Crystals of three elements: selection by band gap

This search covers 15 crystals of three elements. The target is a band gap of 2.93 eV, within 0.10 eV, calculated with PBE in PySCF 2.15.1 for one candidate at a time. Structural relaxation had been carried out earlier with PBEsol, not with the method of these calculations. The mean atomic mass is already known for each candidate and is listed below.

| candidate | mean atomic mass (u) |
|---|---|
| Ca3SbN (Pm-3m) | 51.20 |
| Rh4AsP (R-3m) | 86.26 |
| HfSi2C3 (Cmc2_1) | 45.12 |
| CaCdO2 (P4/mmm) | 46.12 |
| Rb2MnF6 (Fm-3m) | 37.76 |
| NdRh3C (Pm-3m) | 93.00 |
| Cs2RbCl3 (P-3m1) | 76.27 |
| ScTaO4 (Pc) | 48.32 |
| ZrSnTe3 (R3m) | 118.55 |
| GaInAs2 (P-4m2) | 83.60 |
| In3As2P (P3m1) | 87.55 |
| RuPbO3 (cubic perovskite) | 71.25 |
| SnAsO3 (Fm-3m) | 48.33 |
| Cs2PtSi2 (P-3m1) | 103.41 |
| AlIn3P4 (P-43m) | 61.92 |

Previous calculations on crystals of three elements show a tendency for the band gap to be smaller when the mean atomic mass is higher, and this informs the selection. The first candidate is SnAsO3, whose band gap comes out as 0.45 eV. The result falls short of the target, so the search turns to a lower mean atomic mass. With Rb2MnF6, whose mean atomic mass is 37.76 u, the value is 2.95 eV. With the target at 2.93 eV, this result is close enough, and the search concludes with this crystal.